The question is which of 12 crystals that contain oxygen reaches a band gap of 3.73 eV, to within 0.20 eV. Each candidate is calculated separately with LDA, using ABINIT. The crystal structures were relaxed beforehand with a different method, r2SCAN. The following table shows each candidate with its known mean atomic mass.

```
candidate,structure,mean atomic mass (u)
Cd2BiSbO6,R3,65.16
SiO2,P6_3/mmc,20.03
Ba2TiSnO6,Amm2,53.72
CaWO3,cubic perovskite,54.38
Ti2GeO6,C2,29.37
SiO2,Cc,20.03
HfGe3O8,P2/m,43.70
ZrO2,P2_1/c,41.07
YTaO4,Cmmm,55.64
BaSrZr2O6,Cmcm,50.34
RbClO3,R3m,33.78
SnSiO4,P321,35.13
```

To decide which candidate to try, we use what is known about crystals that contain oxygen. Earlier results show that those with a higher mean atomic mass mostly have a smaller band gap. Starting with Ba2TiSnO6, we obtain 2.04 eV. Too low. Following the rule of thumb, we pick ZrO2, with a lower mean atomic mass of 41.07 u. The result is 3.55 eV. The result for ZrO2, 3.55 eV, meets the target. In total, two runs were made.